Search over biaxial strain in the (001) plane for the density of Al3In2CuO8 (Cm)

For Al3In2CuO8 (Cm), the biaxial strain in the (001) plane giving a density of 5.220 g/cm³, within 0.008 g/cm³, was sought. The runs used MACE-MPA-0 in MACE. Runs were available for -0.8, 0, +0.8 and +1.6 %, and only for these.

The search began at 0 %, which gave 5.240 g/cm³. The result up to this point was too high, and stretching a crystal usually lowers its density. The search accordingly moved to +0.8 %, where the value was 5.201 g/cm³. Between the neighbouring settings 0 % and +0.8 %, the results bracketed the target of 5.220 g/cm³, yet neither lay within the tolerance. The nearer of the two was +0.8 %, at 5.201 g/cm³. Interpolating in a straight line gave about +0.41 % for the target.